Which of 12 crystals that contain tantalum has a formation energy of −2.8248 eV/atom, within 0.1000 eV/atom? To answer this, the formation energy is computed for each candidate in turn, with PBEsol in CP2K.

Known values of the mean atomic mass for all candidates are given in the table.

```
candidate,mean atomic mass (u)
Rb3TaNb2O9 (Cm),51.1
TaNbCN (Amm2),75.0
SrLi2TaNbO7 (I4mm),40.6
Ta2VN3 (P3),75.8
LaScTa2O8 (I-4),56.1
TiTaN2 (R-3m),64.2
TaVO4 (Pmma),49.3
TaCoSi (half-Heusler),89.3
LiTa2AgO6 (R3),57.3
TiTaNb2Ir8 (R3m),162.7
TaNbAl2 (I4/mmm),82.0
TaPtSi4 (Amm2),81.4
```

The choice was guided by a trend found in earlier results for crystals that contain tantalum: where the mean atomic mass is higher, the formation energy is mostly higher as well.

1. The first candidate is TaPtSi4, with a calculated formation energy of −0.2469 eV/atom.
2. Since the result is too high, SrLi2TaNbO7 is chosen next for its lower mean atomic mass of 40.6 u. Its calculated value is −2.8433 eV/atom.

As the result lies within the tolerance, the search ended with this crystal.